Dependence of the longitudinal speed of sound of BaTiO3 (R3m) on pressure

The task is to locate the pressure for which the longitudinal speed of sound of BaTiO3 (R3m) equals 8.182 km/s, with a tolerance of 0.100 km/s. All runs use PBEsol in VASP. Because the runs were restricted to 0, 4, 8 and 16 GPa, intermediate settings are not considered here.

The search begins at 0 GPa, where the result is 5.790 km/s.

Because the opening run at the extreme end of the range already produced a value below the target, the search could move in one direction only. At 8 GPa the result was 7.011 km/s.

The last two runs, joined by a straight line, point to roughly 15.7 GPa. Since 16 GPa is the nearest setting available, it is calculated next and gives 8.140 km/s.

With this value inside the tolerance, no further runs are needed.